# Dependence of the maximum zone-centre phonon frequency without LO shift of GeTe (R3m) on biaxial strain in the (0001) plane

At which biaxial strain in the (0001) plane does the maximum zone-centre phonon frequency without LO shift of GeTe (R3m) come to 133.2 cm⁻¹, within 0.7 cm⁻¹? This is determined from PBEsol calculations carried out in VASP. Within the present scheme, calculations are possible exclusively at -2.4, -1.6, -0.8 and 0 %.

A first calculation at 0 % gives 119.1 cm⁻¹. The search began at an extreme of the available settings. The value obtained there was too low, which leaves only settings on one side. Of these, -1.6 % is taken next and gives 128.5 cm⁻¹.

From a linear estimate based on the last two runs, the target lies at about -2.40 %. The next run is therefore made at -2.4 %, the nearest available setting, and gives 132.9 cm⁻¹. The target, 133.2 cm⁻¹, is thus reached within the tolerance after three runs.